Tuning the density of Al12NiAgRh2 (I4/mmm) by pressure

Problem: for Al12NiAgRh2 (I4/mmm), which pressure brings the density to 4.99 g/cm³ within 0.01 g/cm³? Each trial is an r2SCAN calculation in the unnamed code. Runs are possible only at 0, 2, 4, 6 and 8 GPa.

The first run, at 0 GPa, gives 4.83 g/cm³.

With the value too low and given that pressure raises the density, the search moves to 4 GPa. Result: 4.99 g/cm³.

Close enough to 4.99 g/cm³, within the tolerance. Done.